At what biaxial strain in the (100) plane does the density of MgPb2SeS2 (Imm2) come to 6.30 g/cm³ within 0.01 g/cm³? I determined this with PBE calculations in VASP. The available runs cover 0, +0.5, +1 and +1.5 % and nothing in between.

I start at +1.5 % and get 6.26 g/cm³. With the value too low, I used what is known from physics: stretching a crystal usually lowers its density. That pointed me to +1 %, and the run gave 6.30 g/cm³. That is close enough, so no further runs were needed.